We searched 9 crystals of space group Cm for one with a band gap of 3.685 eV (within 0.090 eV). Candidates were calculated one after another with PBEsol in Quantum ESPRESSO. We did not relax the structures again. They had been relaxed earlier with PBE. The mean atomic mass was already known for every candidate and is listed below.

| candidate | mean atomic mass (u) |
|---|---|
| In5BN6 | 55.75 |
| AlGaInSb3 | 96.13 |
| AlGaInN3 | 42.26 |
| Si10GeSn | 39.35 |
| AlGaInAs3 | 72.72 |
| Na3LiC2O6 | 16.33 |
| AlGaInP3 | 50.74 |
| YAl3N4 | 28.23 |
| Ga4SbAs5 | 77.53 |

Earlier results had shown that, for crystals of space group Cm, the mean atomic mass and band gap mostly move in opposite directions, a higher mean atomic mass going with a smaller band gap. This informed the choice.

First calculated was AlGaInN3, with a band gap of 1.090 eV.

Too low. The next candidate, YAl3N4, had a lower mean atomic mass of 28.23 u and came out at 2.348 eV.

This was too low, so a crystal with a lower mean atomic mass came next: Na3LiC2O6, whose mean atomic mass is 16.33 u. It gave 3.728 eV.

This crystal met 3.685 eV, which ended the search after three runs.